The aim is to find the thickness of a film with (11-20) faces that brings the band gap of Al2SbP (R3m) to 0.48 eV, to within 0.05 eV. Calculations use PBE in GPAW 26.7.0. We can run at 4.1, 8.3, 12.4 and 16.6 Å only.

First, at 4.1 Å: 1.87 eV. Starting from an extreme setting left just one direction open once the first value proved too high. Next in line is 8.3 Å, which yields 0.95 eV.

That moved toward the target without reaching it. Further on, 16.6 Å gives 0.51 eV. That is close enough to the target of 0.48 eV, and the search stops here.